Calculations with PET-OMat-S, performed in UPET 0.3.1, are used to determine the biaxial strain in the (110) plane at which ZrO2 (P4_2/nmc) attains a density of 6.181 g/cm³, within 0.030 g/cm³. Calculations can be carried out only at the following settings: -3, -1.5, 0, +1.5 and +3 %.

The initial run is made at 0 % and gives 5.902 g/cm³. At this stage the result was too low. It is known that stretching a crystal usually lowers its density. Accordingly, the search moved to -1.5 %, where the calculated value was 6.044 g/cm³. The straight line through the two most recent points crosses the target at about -2.9 %. A run at -3 %, the nearest available setting, gives 6.194 g/cm³. As this is within the tolerance of the target value, no further runs were made. The search required three runs.

The following table gives all runs in order of execution.

| strain (%) | density (g/cm³) |
|---|---|
| 0 | 5.902 |
| -1.5 | 6.044 |
| -3 | 6.194 |